**Searching crystals that contain germanium for a target volume per atom**

For 11 crystals that contain germanium, r2SCAN calculations in GPAW 26.7.0 determine the volume per atom one crystal at a time until one matches 14.922 Å³ within 0.400 Å³. The table below lists the mean atomic mass of each candidate, which is already known.

```
candidate,structure,mean atomic mass (u)
Pd3PtSi2Ge2,Pm,89.47
Li2GeS3,Cmc2_1,30.45
Si2Ge3Sn,Imm2,65.46
Si7Ge,P-4m2,33.65
Si3GeC4,Cm,25.62
ZrSi2GeO8,C2,29.00
Hf3Ge3N8,P-6,61.82
Ge2PbTe3,Immm,122.54
TiGe,NiAs type,60.25
Ge2PbS3,Immm,74.77
Si2GeO6,C222,24.98
```

The search draws on a trend from earlier results: crystals that contain germanium with a higher mean atomic mass mostly have a larger volume per atom.

First, we calculate Ge2PbTe3 and obtain 29.251 Å³. That is too high, so the next candidate has a lower mean atomic mass: Si7Ge, at 33.65 u. It gives 20.519 Å³. Too high, so we choose Si2GeO6, whose mean atomic mass is lower at 24.98 u. Its result is 14.677 Å³. This crystal reaches the target of 14.922 Å³ within the tolerance, and the search stops.